**Ionisation energy of LiCl (wurtzite) as a function of thickness of a film with (10-10) faces**

The question addressed here is at which thickness of a film with (10-10) faces the ionisation energy of LiCl (wurtzite) comes to 7.820 eV, allowing a deviation of 0.007 eV. Calculations with LDA, run in Quantum ESPRESSO, are used to answer it. The geometries come from an earlier relaxation with PBE and were kept as they were for the present calculations. Calculations in this data set can be run only at 3.4, 6.8, 10.2 and 13.6 Å, and no intermediate settings are available.

The search begins at 10.2 Å, where the result is 7.690 eV.

Being too low, this first value calls for a second run to find the direction. At 3.4 Å the result is 7.821 eV.

That result lies close enough to the target of 7.820 eV, and no further runs were needed.